Calculations with PBEsol in VASP are used to find the strain along [111] under uniaxial stress at which the volume per atom of CaSe (rock salt) is 25.211 Å³, within 0.020 Å³. Calculations can be carried out only at -1.2, 0, +1.2 and +2.4 %.

The first run, at 0 %, gives 25.355 Å³.

The current value is too high. It is known that stretching a crystal usually gives it more volume. The search therefore moves to -1.2 %, which yields 25.222 Å³. This value meets the target of 25.211 Å³ within the tolerance, and no further run is needed.